**Finding the strain along [11-20] under uniaxial stress that gives Te (P3_121) a chosen transverse strain**

The question for Te (P3_121) is at which strain along [11-20] under uniaxial stress its transverse strain reaches 0.30 %, within 0.05 %. We answer it with LDA calculations in GPAW 26.7.0. The calculations can only be run at the following settings: -2, -1, +1 and +2 %.

The first run, at +1 %, gives −0.27 %. As a crystal that is stretched in one direction usually shrinks across it, and the present value is too low, the search moves towards −1 %. With this setting we obtain 0.27 %. This result is close enough to the target of 0.30 %, and the search stops after two runs.